The goal is to find the biaxial strain in the (001) plane at which the volume per atom for TaSbO5 (P2/m) comes to 14.23 Å³, within 0.02 Å³. I ran AM05 calculations in SIESTA 5.4.2 at several settings. Keep in mind that runs are only possible at 0, +0.8, +1.6 and +2.4 %, so the answer has to be one of those settings.

The first run, at +1.6 %, gives 14.34 Å³. The value so far is too high. Since stretching a crystal usually gives it more volume, the next setting to try is 0 %, which gave 14.12 Å³. The linear estimate from the last two runs is about +0.80 %. I used the nearest available setting, +0.8 %, and got 14.22 Å³. That sits within the tolerance of the target, so no further runs are needed. Total: three runs.